Runs with PBEsol in GPAW 26.7.0 determine at which biaxial strain in the (001) plane the mean nearest-neighbour distance of Si3Ge4Sn (P-43m) equals 2.4263 Å, within 0.0020 Å. For this question, the workflow performs runs at -2, -1, 0, +1 and +2 % and at no intermediate setting.

We start at 0 % and obtain 2.4466 Å. Because stretching a crystal usually moves its atoms apart, a result that is too high points to -2 % as the next setting. That run gives 2.4268 Å. This lies within the tolerance of the target, so the search ends here.